**Tuning the mean nearest-neighbour distance of Y6ScInN8 (P2/m) by biaxial strain in the (100) plane**

At which biaxial strain in the (100) plane does the mean nearest-neighbour distance of Y6ScInN8 (P2/m) reach 2.3644 Å, within 0.0010 Å? Calculations with PET-MAD-S 1.6 in UPET 0.3.1 answer this. Calculations can be run at -1.5, -1, -0.5 and 0 % only.

The first run, at 0 %, gives 2.3909 Å. The value so far is too high. Since stretching a crystal usually moves its atoms apart, the next run uses -1 %, which gives 2.3749 Å. A straight line through the last two runs reaches the target at about -1.66 %. The nearest available setting, -1.5 %, gives 2.3646 Å. This meets the target within the tolerance. The search ends after three runs.

The runs, in the order in which they were carried out, are as follows.

```
strain (%),mean nearest-neighbour distance (Å)
0,2.3909
-1,2.3749
-1.5,2.3646
```